Calculations with PBE in the unnamed code were run on one candidate at a time to find which of 10 crystals of space group Fmmm had a density of 19.81 g/cm³, within 0.60 g/cm³.

The candidates and their known mean atomic mass were as follows.

```
candidate  mean atomic mass (u)
Fe2Co                      56.9
Cr                         52.0
MgZr2O3                    42.5
TiMo2Ge6                   75.1
Mg2C                       20.2
Zn                         65.4
Pt                        195.1
Ge                         72.6
S                          32.1
Ta3W2                     182.1
```

In earlier results for crystals of space group Fmmm, a higher density was mostly found where the mean atomic mass was higher. This trend guided the search.

Starting with Zn, the result was 6.62 g/cm³. The result was below the target, so the next candidate had a higher mean atomic mass. This was Pt (195.1 u), which gave 19.91 g/cm³. Its result lay close enough to the target of 19.81 g/cm³, so this was the crystal that was looked for.